The strain along a shortest lattice vector under uniaxial stress at which WSeS (single layer) reaches a target minimum direct gap

At which strain along a shortest lattice vector under uniaxial stress does the minimum direct gap of WSeS (single layer) come to 1.941 eV, within 0.009 eV? We determine this with r2SCAN in VASP. For the structures, we rely on a prior relaxation with PBEsol. The available settings are -0.75, 0, +0.75 and +1.5 %, and no others.

The first run, at +1.5 %, gives 1.880 eV. A first result below the target at the outermost setting leaves only one direction open. The search therefore turns to +0.75 % and finds 1.919 eV. From a linear estimate through the last two runs, the target lies at about +0.33 %. The closest setting we can use is 0 %, which gives 1.962 eV. No available setting meets the target. The neighbours 0 % and +0.75 % bracket 1.941 eV, yet both miss it by more than the tolerance. 0 % comes closest, at 1.962 eV, and linear interpolation places the target near +0.37 %.